Tuning the mean nearest-neighbour distance of Fe7W (Im-3m) by shear strain between [110] and [001]

We search for the shear strain between [110] and [001] that brings the mean nearest-neighbour distance of Fe7W (Im-3m) to 2.461 Å. The tolerance is 0.001 Å. All runs use PBEsol in GPAW 26.7.0. The runs are limited to 0, +0.75, +1.5 and +2.25 %.

We start at 0 %. The result is 2.470 Å.

The first run sat at the edge of the available settings. Its value came out too high. All remaining candidates lie on one side, and +1.5 % is next. It yields 2.453 Å.

The last two runs, joined by a straight line, hit the target near +0.79 %. The closest available setting is +0.75 %, which gives 2.461 Å.

This falls within the tolerance of the target value, 2.461 Å. The search ends after three runs.